For MgSiN2 (I-42d) I wanted the biaxial strain in the (001) plane at which the maximum zone-centre phonon frequency without LO shift reaches 770.11 cm⁻¹, within 1.00 cm⁻¹. I searched for it with CHGNet 0.3.0 calculations in the chgnet package. Runs can be done at -3.6, -2.4, -1.2 and 0 % and at no other setting.

At 0 %, the first run gave 747.06 cm⁻¹. My first run used a setting at one end of the available range, and its value was already too low. That left only the settings on one side, so I ran -1.2 % next, which gave 750.82 cm⁻¹. That moved toward the target without reaching it. I continued to -3.6 % and got 769.79 cm⁻¹. Since this lies within the tolerance, no further runs were needed. The search took three runs in total.